# Finding the pressure that brings Rb2HgF4 (I4/mmm) to a chosen band gap

At which pressure does the band gap of Rb2HgF4 (I4/mmm) reach 2.267 eV, within 0.004 eV? Calculations with r2SCAN in VASP 6.6.1 answer this. We can compute the crystal only at 0, 0.5, 1 and 1.5 GPa.

At 0 GPa, the calculation returns 2.351 eV.

The search starts at an extreme setting, and the value there is too high. That leaves only one direction to go. Setting 1 GPa comes next and yields 2.292 eV.

Drawing a straight line through the two latest points puts the target near 1.42 GPa. At 1.5 GPa, the nearest setting we can use, the value is 2.265 eV.

This result lies close enough to the target of 2.267 eV, and the search ends after three runs.